# Selecting a crystal by minimum direct gap from crystals of three elements

The question here is which of 11 crystals of three elements has a minimum direct gap of 4.41 eV, within 0.20 eV. I calculated the minimum direct gap for one candidate at a time with HSE06@PBE in GPAW. The geometry of each crystal comes from a prior relaxation with PBEsol. The search draws on the known mean atomic mass of each candidate, given in this table.

| candidate | structure | mean atomic mass (u) |
|---|---|---|
| Zn3SeS2 | I-4m2 | 56.54 |
| TaNbS5 | P2/m | 62.02 |
| HfSi2O6 | C222 | 36.74 |
| Zn3CdTe4 | P-43m | 102.37 |
| BaSnO2 | P2_1/c | 72.01 |
| LiBeSb | P4/nmm | 45.90 |
| Si2Ge3Sn | C222 | 65.46 |
| Ge2CO6 | C222 | 28.14 |
| CsLuS2 | R-3m | 93.00 |
| ZnTeO4 | F-43m | 42.83 |
| RbYF4 | R-3m | 41.73 |

Among crystals of three elements, a higher mean atomic mass has mostly gone with a smaller minimum direct gap in earlier results. This guided the choice of candidates.

I began with Zn3SeS2, which gave 2.93 eV. With the result too low, a lower mean atomic mass was called for, and ZnTeO4 (42.83 u) came next, giving 3.60 eV. The value was too low. RbYF4 has a lower mean atomic mass (41.73 u) and gave 9.39 eV. The search ended without a match. From the results so far and the rule that guided the search, the wanted crystal should have a mean atomic mass between 41.73 u and 42.83 u, yet none of the untried candidates falls in that range. The closest result was that of ZnTeO4, at 3.60 eV.